Among 10 crystals of space group P-43m that contain sulfur, I looked for a Debye temperature of 304 K to within 5 K, calculating one candidate at a time with PET-OMat-S in UPET.

For each candidate, the mean nearest-neighbour distance is known from earlier calculations. Here are the values.

```
candidate  mean nearest-neighbour distance (Å)
Be4SeS3                                 2.1354
Cd4TeS3                                 2.6246
MgCd3S4                                 2.5109
Li3NbS4                                 2.3837
Li3VS4                                  2.2781
Cd4Te3S                                 2.7132
Hg4SeS3                                 2.6175
Cd4SeS3                                 2.5901
Mg3CdS4                                 2.4811
Mg4Se3S                                 2.5295
```

Earlier results offer a useful hint for crystals of space group P-43m that contain sulfur. Those with a larger mean nearest-neighbour distance mostly have a lower Debye temperature, so I chose with that in mind. First up is Be4SeS3, with a Debye temperature of 616 K. That is too high, so next comes a crystal with a larger mean nearest-neighbour distance: Mg4Se3S, with 2.5295 Å. It gives 264 K. Drawing a straight line through the last two results, I expect the target near a mean nearest-neighbour distance of 2.4847 Å. The closest candidate left is Mg3CdS4, at 2.4811 Å, which gives 304 K. This is the crystal I was looking for, and the search ends after three runs.